From 15 crystals of space group Cm that contain phosphorus, find one with a volume per atom of 24.54 Å³, to within 0.60 Å³. Candidates are calculated singly with PET-MAD-S 1.6 in UPET 0.3.1.

Known in advance is the mean atomic mass of every candidate:

```
candidate	mean atomic mass (u)
B4SbAsP2	37.7
GaIn5As3P3	80.1
Ga6As3P2N	59.9
Al4SbAsP2	45.8
Nb2AsP	72.9
AlGa2AsP2	50.5
In7AsP6	76.0
Ga4SbAsP2	67.2
Al3B3PN5	17.9
Al3Ga2InPN5	36.4
Ag2SbPS6	56.1
AlGa3Bi2SbP	100.9
Al7InP4N4	30.2
In4SbAsP2	89.7
Al2In3As2P3	64.1
```

Earlier results for crystals of space group Cm that contain phosphorus show that those with a higher mean atomic mass mostly have a larger volume per atom. This guides the choice of the next candidate. For AlGa2AsP2, the first candidate, the calculation gives 21.15 Å³. That is too low, so a crystal with a higher mean atomic mass comes next: Al2In3As2P3, with a mean atomic mass of 64.1 u. It gives 24.49 Å³. Here the crystal meets the target of 24.54 Å³, and no further candidates need checking.